### Density across crystals that contain arsenic: searching for a target value

The question is which of 11 crystals that contain arsenic has a density of 3.241 g/cm³, within 0.400 g/cm³. The density is calculated with SCAN in VASP 6.6.1, one candidate at a time.

The mean atomic mass is already known for every candidate, as listed below.

| candidate | structure | mean atomic mass (u) |
|---|---|---|
| Ta3NbAs3P | C2 | 111.4 |
| Si3As4 | P-43m | 54.8 |
| AlTlAsP | R3m | 84.3 |
| GaIn5As5N | Cm | 86.0 |
| NaAsCO | R3m | 31.5 |
| In5As2N3 | I-4m2 | 76.6 |
| Au3As | Cu3Au type | 166.5 |
| Al6As3P2N | P31m | 38.6 |
| AlGaInAs3 | P3m1 | 72.7 |
| W4MoAs4C | P3m1 | 114.3 |
| Al2AsP | P3m1 | 40.0 |

Among crystals that contain arsenic, a higher mean atomic mass has mostly gone together with a higher density in earlier results, and we can use that to pick candidates. The first candidate is AlGaInAs3, and its density comes out at 4.918 g/cm³. Too high. A lower mean atomic mass should help, so Si3As4 is next, with a mean atomic mass of 54.8 u, and it gives 4.248 g/cm³. To bring the value down, the next candidate needs a lower mean atomic mass. That is Al2AsP, with 40.0 u, which gives 3.075 g/cm³. So this crystal is the one, found after three runs.